Calculations at the HSE06 level in the unnamed plane-wave code are used here to find, one by one, which of 13 films that contain tellurium has an ionisation energy of 5.013 eV, within 0.050 eV.

Listed here is band gap for the candidates, as found in earlier calculations.

```
candidate          crystal structure    film  band gap (eV)
Zn2BeTeSe2(11-20)               P3m1   9.9 Å            2.9
Mg2CdHgTe4(11-20)               P3m1   9.2 Å            2.4
GeSn4Te5(100)                     I4   9.8 Å            1.1
LaBiTeO2(100)                   I4mm   6.1 Å            0.7
ZnTe(11-20)                   P6_422   9.2 Å            1.3
Sc2TeS2(010)                    Immm   7.6 Å            2.0
Ga2GeTe(110)                   I-42d  12.6 Å            1.1
ZnCd4Te4Se(100)                I-4m2   9.0 Å            2.1
Sr5TeSe4(100)                   I4/m  19.9 Å            2.8
MgZn2Hg2Te5(100)               I-4m2   4.5 Å            2.2
MgHgTe2(110)                   I-42d  11.4 Å            2.1
Sn2Te5(100)                     C2/m  11.7 Å            1.3
ZnBeTe2(110)                   I-42d   6.2 Å            2.2
```

In earlier results for films that contain tellurium, band gap and ionisation energy mostly rise together: a larger band gap goes with a higher ionisation energy. This guides the choice. The first candidate is MgHgTe2(110), with an ionisation energy of 5.817 eV. Too high. Next is Ga2GeTe(110), whose band gap of 1.1 eV is smaller, with a result of 4.940 eV. Too low. Next is Sn2Te5(100), whose band gap of 1.3 eV is larger, with a result of 4.980 eV. Being within the tolerance, this crystal concludes the search.